To find the biaxial strain in the (001) plane at which NiWO4 (P2/c) has an effective electron mass of 0.861 mₑ, within 0.010 mₑ, a series of PW91 calculations was run in SIESTA 5.4.2. Before these calculations, all structures were relaxed with r2SCAN. Only the settings -1.5, -0.75, 0, +0.75 and +1.5 % were available for the runs.

A first calculation at 0 % returns 0.947 mₑ.

As the result is too high and the direction of change is not yet known, we try -1.5 % next and obtain 0.861 mₑ.

Since this falls within the tolerance, the search is finished.